**On the share of Zn replaced by Mg required for a given band gap of ZnO (zinc blende)**

For ZnO (zinc blende), the share of Zn replaced by Mg is sought at which the band gap comes to 1.86 eV, within 0.10 eV. Each run is a calculation with PBE in Quantum ESPRESSO. The set of settings at which calculations were possible is limited to 0, 25, 50, 75 and 100 %.

The first calculation, at 100 %, gives 3.49 eV.

A value that is too high at an extreme setting leaves only one direction open. Accordingly, 75 % was examined next, and it gave 2.67 eV.

A linear estimate from the last two runs places the target near 50 %. The closest setting that can be used is 50 %, and there the value is 1.92 eV.

The target is thus reached within the tolerance, and the search ends here.